Aim: a crystal among 12 crystals of space group Fm-3m with a volume per atom of 29.28 Å³, within 0.70 Å³. Method: PBE in GPAW 26.7.0, one candidate at a time. Known beforehand is the mean atomic mass of each candidate, as listed here:

```
candidate	mean atomic mass (u)
SrCaSn2O6	46.11
Sr2FeH6	26.35
ZrTiPb2O6	64.95
Rb2TiCl6	47.94
Ag2SeBr6	86.02
TiTl2AgF6	67.85
Ti3Ta	81.14
Ba2YNbO6	55.25
Mn6AlGaC2	45.04
FeSi3	35.02
Sr2HfPbO6	65.69
TaFePb2O6	74.72
```

Guide for the search: among crystals of space group Fm-3m, earlier results show that a higher mean atomic mass mostly comes with a larger volume per atom. I start with Sr2FeH6. Its volume per atom comes out as 11.49 Å³. With the result below the target, I go to a higher mean atomic mass and calculate TaFePb2O6 (74.72 u). It gives 13.20 Å³. Since the result falls short of the target, I choose Ag2SeBr6, with a higher mean atomic mass of 86.02 u. It yields 29.64 Å³. That matches the target of 29.28 Å³ within the tolerance, and I stop after three runs.